**Biaxial strain in the (0001) plane and the density of SiC (P6_3mc)**

At which biaxial strain in the (0001) plane does the density of SiC (P6_3mc) reach 3.33 g/cm³, within 0.01 g/cm³? EDIP calculations in LAMMPS answer this. The answer is limited to the computed settings, which are -2.4, -1.6, -0.8 and 0 %.

The first run, at 0 %, gives 3.21 g/cm³. The last result is too low. As stretching a crystal usually lowers its density, the next candidate is -1.6 %, whose run gives 3.29 g/cm³. Drawing a straight line through the last two runs puts the target near -2.40 %. The closest available setting is -2.4 %, which gives 3.33 g/cm³. The result lies within the tolerance, and the search stops here.

Below is a list of all runs, in the order in which they were made.

| strain (%) | density (g/cm³) |
|---|---|
| 0 | 3.21 |
| -1.6 | 3.29 |
| -2.4 | 3.33 |